Screening of crystals that contain silicon for effective hole mass

This memo describes a search among 14 crystals that contain silicon for one with an effective hole mass of 2.1 mₑ, within 0.1 mₑ. Candidates are calculated one by one with LAK in VASP. The crystal structures used here had previously been relaxed with r2SCAN. The table below lists the band gap of each candidate, as known from earlier calculations.

```
candidate  structure  band gap (eV)
Si5Ge6Sn          Cm            0.8
Si2Sn3            Cm            0.6
Si7SnC8           Cm            2.4
SiGeP2O         P2_1            1.8
Si13Ge            Cm            1.1
HfSi3C4         P3m1            1.3
SiGeSn2O8       Pmmm            2.6
ZrHf2SiO8       Cmmm            3.2
SiC              R3m            2.8
ZrSi2GeO8         Pm            2.2
Si2Ge3Sn      Pmn2_1            0.5
SiO2        P4_2/mnm            6.8
SiGeO4          P312            4.9
TiSiGe2O8       Cmmm            2.4
```

Within crystals that contain silicon, earlier results show a larger effective hole mass for most of those with a larger band gap. This serves as a guide in choosing among the candidates.

For Si13Ge, the first candidate, the calculated effective hole mass is 0.2 mₑ. With the result too low, a candidate with a larger band gap is selected, namely SiGeO4 at 4.9 eV. It yields 2.1 mₑ. This is the crystal in question, and no further candidates are examined.